This entry records a search among 12 crystals that contain selenium for one with a maximum zone-centre phonon frequency without LO shift of 163.1 cm⁻¹, to within 7.0 cm⁻¹. Candidates are calculated one after another using SevenNet-0 in SevenNet.

The following table gives the known mean atomic mass of each candidate.

```
candidate           mean atomic mass (u)
InCuSe2 (P6_3/mmc)                  84.1
Zn2InAgSe4 (I-42m)                  83.7
Sr2Zr2Se3O3 (Pmmm)                  64.3
CuSbSeO (R3m)                       70.1
SnPb6Se7 (R-3)                     136.8
Zr2SeN (P4/mmm)                     68.9
MnInAsSe (R3m)                      80.9
Zn6Hg2SeS7 (P3m1)                   68.6
Mg3HgSe2S2 (P3m1)                   61.9
Zn5Te3Se2 (Cm)                      86.8
Zn2Hg2Te3Se (Pmm2)                 124.2
Zn2TeSe (Pmn2_1)                    84.3
```

In earlier work on crystals that contain selenium, crystals with a higher mean atomic mass have mostly shown a lower maximum zone-centre phonon frequency without LO shift. The next candidate is chosen with this in mind.

First, Zn2InAgSe4 was calculated, giving 196.2 cm⁻¹.

The result exceeds the target. The next candidate is therefore Zn5Te3Se2, whose mean atomic mass is higher at 86.8 u. Its result was 188.3 cm⁻¹.

Too high. Following the rule of thumb, Zn2Hg2Te3Se was chosen next for its higher mean atomic mass of 124.2 u, and it gave 160.2 cm⁻¹.

This identifies the crystal in question, and no further candidates were examined.